# Mean nearest-neighbour distance of Si4SnC5 (I-4m2) as a function of share of Si replaced by Ge

At which share of Si replaced by Ge does the mean nearest-neighbour distance of Si4SnC5 (I-4m2) reach 1.982 Å, within 0.004 Å? PBE calculations in GPAW answer this. Calculations are available only at 0, 25, 62.5, 87.5 and 100 %.

At 100 %, the starting point, the result is 2.026 Å. A value above the target at the end of the range leaves only one direction open. The run with 87.5 % comes next and gives 2.001 Å. Since the last step fell short in the right direction, the search moves on to 62.5 %. The result is 1.981 Å. This value is close enough to 1.982 Å, so no further runs are needed. Total: three runs.

All runs described above are listed below in the order in which they were made.

| share replaced (%) | mean nearest-neighbour distance (Å) |
|---|---|
| 100 | 2.026 |
| 87.5 | 2.001 |
| 62.5 | 1.981 |